## Pressure as a control on the lattice parameter a of In5Ni2Ag2Bi (P3m1)

We ask at which pressure the lattice parameter a of In5Ni2Ag2Bi (P3m1) reaches 4.5376 Å, within 0.0010 Å, and answer this with r2SCAN calculations in VASP. No settings other than 0, 0.5, 1, 1.5 and 2 GPa were considered in the runs.

A first calculation at 2 GPa gives a value of 4.5161 Å.

The current value is too low, and the physics offers a clear guide here: pressure usually shortens the lattice parameters. Following this, the search turns to 1.5 GPa, where the value is 4.5231 Å.

A linear estimate from the last two results places the target near 0.46 GPa. We therefore run at 0.5 GPa, the closest available setting, and obtain 4.5371 Å.

The value falls within the tolerance, and the search stops here, having used three runs.

Taken together, the runs described above are shown in the table that follows, in the order they were completed.

| pressure (GPa) | a (Å) |
|---|---|
| 2 | 4.5161 |
| 1.5 | 4.5231 |
| 0.5 | 4.5371 |